Lattice parameter a of TiO2 (I4_1/amd) versus pressure: search for a target value

Target: a lattice parameter a of 3.7984 Å for TiO2 (I4_1/amd), within 0.0010 Å. The pressure is varied, and each run is calculated with PBE in GPAW. Results can be obtained for 0, 2.5, 5 and 7.5 GPa, but not for intermediate or other settings.

The first run, at 0 GPa, gives 3.8071 Å.

The result so far is too high. The search continues on the side indicated by the fact that pressure usually shortens the lattice parameters, with 5 GPa giving 3.7909 Å.

The last two runs, joined by a straight line, point to about 2.7 GPa. The nearest setting, 2.5 GPa, gives 3.7985 Å.

This satisfies the target within tolerance, and the search ends.